At which share of Sb replaced by Bi does the formation energy of Cs5Sr2Sb3 (I4/mmm) come to -0.583 eV/atom, within 0.003 eV/atom? We determine this with PBE in VASP. The available settings are 0, 33.3, 66.7 and 100 %, and no others.

The first run, at 100 %, gives -0.526 eV/atom.

A first result above the target at the outermost setting leaves only one direction open. The search therefore turns to 33.3 % and finds -0.558 eV/atom.

This moves toward the target without reaching it, so the next run lies further on, at 0 %. It gives -0.583 eV/atom.

With this value inside the tolerance, no further run is needed.

For reference, the table below collects every run from the preceding paragraphs in chronological order.

```
share replaced (%),formation energy (eV/atom)
100,-0.526
33.3,-0.558
0,-0.583
```